One of 11 films with (110) faces is wanted whose electron affinity is 3.893 eV within 0.090 eV. The electron affinity comes from r2SCAN+D4 runs in the unnamed code, one crystal per run.

The band gap of each candidate is known from earlier calculations:

```
candidate     crystal structure    film  band gap (eV)
ThSiO4(110)            I4_1/amd  10.1 Å            4.7
MgO(110)              rock salt  10.5 Å            2.7
ZnCdO2(110)              P4/mmm   4.5 Å            0.4
AgGaS2(110)               I-42d   6.1 Å            2.4
Cu2SiS3(110)             Cmc2_1  10.9 Å            1.5
MgF2(110)                rutile  13.1 Å            7.0
BeTe(110)           zinc blende   9.9 Å            2.0
Ag2O3(110)                 Fdd2  16.2 Å            0.3
Cd2SeS(110)               I-42d   8.4 Å            1.9
Mg3ZnO4(110)             P4/mmm  10.6 Å            3.1
CdSiBi2(110)              I-42d  11.5 Å            0.3
```

In earlier results for films with (110) faces, band gaps and electron affinities mostly move in opposite directions: a larger band gap, a smaller electron affinity. The selection follows this trend.

AgGaS2(110) comes first and gives 3.794 eV.

Too low, so next comes a crystal with a smaller band gap: BeTe(110), at 2.0 eV. It gives 3.531 eV.

With BeTe(110) the result moved the wrong way, which shows that the band gap does not account for everything. Since that is too low, Cu2SiS3(110), with a smaller band gap of 1.5 eV, is next. Result: 3.854 eV.

This crystal is the one sought, and the search ends here.